# Pressure needed for a chosen volume per atom in Ni3Sn4 (C2/m)

At what pressure does the volume per atom of Ni3Sn4 (C2/m) reach 16.18 Å³, within 0.10 Å³? Calculations with PBEsol in the unnamed plane-wave code were used to find out. Bear in mind that we can only look at 0, 5, 10, 15 and 20 GPa, since those are the settings for which runs can be done here.

A first calculation at 0 GPa yields 17.47 Å³.

The value so far is too high. Since pressure lowers the volume per atom, the next setting to try is 5 GPa, which gives 16.79 Å³.

From the last two runs, a linear estimate places the target at about 9.5 GPa. At 10 GPa, the closest available setting, the result is 16.24 Å³.

That is close enough to the target of 16.18 Å³, and the search ends.